### Volume per atom of BaP2H4O4 (Ccce) as a function of strain along [001] under uniaxial stress

Calculations with MACE-MPA-0+D3(BJ) in MACE 0.3.16 are used to determine the strain along [001] under uniaxial stress at which BaP2H4O4 (Ccce) has a volume per atom of 13.707 Å³, within 0.006 Å³. Calculations are available only at -1, -0.5, 0, +0.5 and +1 %, so the question can be answered only for these settings.

Starting at +1 %, the calculation returns 13.752 Å³. Given that stretching a crystal usually gives it more volume, and that the present value is too high, the setting 0 % follows. Its result is 13.695 Å³. Between 0 % and +1 % the value passes the target, so the calculation continues at +0.5 %, giving 13.724 Å³. The target 13.707 Å³ falls between the results for 0 % and +0.5 %, which are adjacent settings. Both miss the tolerance. Closest: 0 %, at 13.695 Å³. A straight line between the two results crosses the target near +0.21 %.